We sought the strain along [100] under uniaxial stress at which the maximum zone-centre phonon frequency without LO shift of ZrSiS (P4/nmm) reaches 325.96 cm⁻¹ within 1.00 cm⁻¹, using PET-MAD-S 1.6 calculations in UPET. Calculations are available only at the following settings: -0.8, 0, +0.8 and +1.6 %.

The first run, at -0.8 %, gives 329.77 cm⁻¹. Since the initial calculation was performed at the extreme setting and already exceeded the target, the search could continue in one direction only. The setting 0 % was examined next and yielded 322.75 cm⁻¹. The search ends without a setting that meets the tolerance. The target of 325.96 cm⁻¹ falls between the results obtained at -0.8 % and 0 %, which are adjacent among the available settings. The nearest value, 322.75 cm⁻¹, belongs to 0 %. A straight line between the two results would reach the target at about -0.37 %.